**Crystals that contain gallium: search by longitudinal speed of sound**

The goal is a longitudinal speed of sound of 5.312 km/s, within 0.100 km/s, among 10 crystals that contain gallium. We calculate candidates one by one with PET-OMat-S in UPET.

The known mean atomic mass of every candidate appears in the following table.

| candidate | mean atomic mass (u) |
|---|---|
| AlGa6As4N3 (R3m) | 56.22 |
| Mn2Al4GaNi (Pmmm) | 43.28 |
| Ga3In2SbAs4 (Cm) | 86.03 |
| Al2GaB3N6 (P31m) | 20.01 |
| AlGa2In2As4P (Cm) | 72.67 |
| AlGa2Sb2P (P3m1) | 73.49 |
| Ga3In3As4P2 (Cm) | 76.27 |
| Y2ScGaN4 (R-3m) | 43.56 |
| Ga3InHg2Se8 (C2) | 96.92 |
| GaInAs2 (P3m1) | 83.60 |

Among crystals that contain gallium, a higher mean atomic mass mostly goes with a lower longitudinal speed of sound, according to earlier results. This guides which candidate we try. We begin with Y2ScGaN4 and obtain a longitudinal speed of sound of 6.636 km/s. Too high, so we pick AlGa2In2As4P, with a higher mean atomic mass of 72.67 u, and get 4.630 km/s. Fitting a straight line to the last two results gives about 62.77 u for the mean atomic mass. The closest candidate left is AlGa6As4N3 (56.22 u), which yields 5.042 km/s. This search finds no match. Going by the results and the rule that guides the search, the wanted mean atomic mass lies between 43.56 u and 56.22 u. None of the candidates we have not yet tried fall in that window. The best result remains AlGa6As4N3's, at 5.042 km/s.